### Tuning the density of ZrHf2TiO8 (Pmm2) by varying the pressure

The aim was a density of 8.381 g/cm³ for ZrHf2TiO8 (Pmm2), within 0.009 g/cm³, by varying the pressure. Calculations used PET-OMAD-S+D3(BJ) in UPET. Only 0, 1.5, 3 and 4.5 GPa are available as settings for the runs.

Starting at 0 GPa, we obtain 8.254 g/cm³. The current result is too low. Because pressure raises the density, the search moved to 3 GPa, which gave 8.381 g/cm³. This is within the tolerance, and the search ends.